We want to find the pressure at which Na (bcc) has a density of states near the Fermi level of 0.381 states/eV per atom, within 0.003 states/eV per atom. To find it, we use calculations with PBE, carried out in VASP. Calculations are available only at the following settings: 0, 2, 4 and 6 GPa.

The first run, at 6 GPa, gives 0.371 states/eV per atom. Since the first run already sat at one end of the range of settings and its value was too low, the remaining candidates all lie on one side of it. Of these, 2 GPa comes next, and it gives 0.413 states/eV per atom. The results at 2 GPa and 6 GPa enclose the target. We therefore run at 4 GPa, in between, and get 0.388 states/eV per atom. No available setting meets the target. The neighbouring settings 4 GPa and 6 GPa give results on either side of 0.381 states/eV per atom, yet both fall outside the tolerance. The nearest is 4 GPa, with 0.388 states/eV per atom, and linear interpolation between the two places the target at about 4.8 GPa.

For reference, the runs described above are collected in the following table, in the order they were carried out.

```
pressure (GPa)  DOS within 0.2 eV of the Fermi level (states/eV per atom)
6                                                                   0.371
2                                                                   0.413
4                                                                   0.388
```